The question here concerns SiGe2C (P-4m2): for what biaxial strain in the (100) plane is its mean nearest-neighbour distance equal to 2.1647 Å, within 0.0020 Å? I address it with optB86b-vdW, as implemented in VASP 6.6.1. The available data are limited to the settings -2, -1, 0, +1 and +2 %.

The first run, at 0 %, gives 2.1561 Å. The value so far is too low. Since stretching a crystal usually moves its atoms apart, I move to +1 %, which gives 2.1640 Å. That is close enough to 2.1647 Å, and the search is complete.